**Dependence of the density of HfCo6Ge6 (P6/mmm) on biaxial strain in the (10-10) plane**

Calculations with PET-MAD-S 1.6 in UPET 0.3.1 are used to determine the biaxial strain in the (10-10) plane at which HfCo6Ge6 (P6/mmm) has a density of 9.90 g/cm³, within 0.02 g/cm³. Calculations are available only at -1.6, -0.8, 0, +0.8 and +1.6 %, so the question can be answered only for these settings.

At 0 %, the initial calculation yields 9.68 g/cm³. Given that stretching a crystal usually lowers its density, and that the present value is too low, the setting -1.6 % follows. Its result is 9.89 g/cm³. This lies within the tolerance, and the search ends.